At which pressure does the volume per atom of GaAs (zinc blende) reach 22.38 Å³, within 0.03 Å³? This is answered by calculations with r2SCAN in GPAW. For this question, the available settings are 0, 0.5, 1, 1.5 and 2 GPa only.

We begin at 1.5 GPa, which yields 22.46 Å³. The value so far is too high. Since pressure lowers the volume per atom, the next setting is 2 GPa, which gives 22.32 Å³. The target of 22.38 Å³ falls between the results of two adjacent settings, 1.5 GPa and 2 GPa. Both miss the tolerance. The nearer result belongs to 2 GPa and is 22.32 Å³. On a straight line between the two results, the target is reached at about 1.79 GPa.